For ScRu (CsCl type) I wanted the pressure at which the mean nearest-neighbour distance reaches 2.7016 Å, within 0.0020 Å. I searched for it with PBEsol calculations in VASP. The settings are limited to 0, 2, 4, 6 and 8 GPa, so any run has to use one of them.

My first run was at 0 GPa. It gave 2.7448 Å.

The value so far is too high. Since pressure usually brings the atoms closer together, I moved to 2 GPa, which gave 2.7335 Å.

Drawing a straight line through the last two results, I expected the target near 7.6 GPa. The closest setting I could use was 8 GPa, which gave 2.7027 Å.

Since this lies within the tolerance, no further runs were needed. The search took three runs in total.